The task is to find the biaxial strain in its plane at which Ga4TeSeS2 (single layer) has a mean nearest-neighbour distance of 2.4435 Å, within 0.0020 Å. The calculations are carried out with PBEsol in GPAW. Calculations can only be run at the following settings: 0, +1, +2 and +4 %.

Starting at 0 %, we obtain 2.4356 Å. At this stage the value is too low. We know that stretching a crystal usually moves its atoms apart, so we move to +1 % and obtain 2.4436 Å. The target of 2.4435 Å is met within the tolerance, and the search ends here.